We want to find the biaxial strain in the plane normal to [111] at which KMgF3 (cubic perovskite) has a volume per atom of 12.98 Å³, give or take 0.01 Å³. To get there we run PBEsol calculations in the unnamed code. The list of possible settings is short: 0, +0.5, +1 and +1.5 %. Nothing outside that list can be run.

First we try 0 %. The result is 12.72 Å³.

Here the physics tells us where to go: stretching a crystal usually gives it more volume. Our value is too low, so we step to +1 % and get 12.89 Å³.

A straight line through the two most recent points crosses the target at about +1.53 %. Running at the nearest setting, +1.5 %, gives 12.98 Å³.

That falls within the tolerance, so we are done.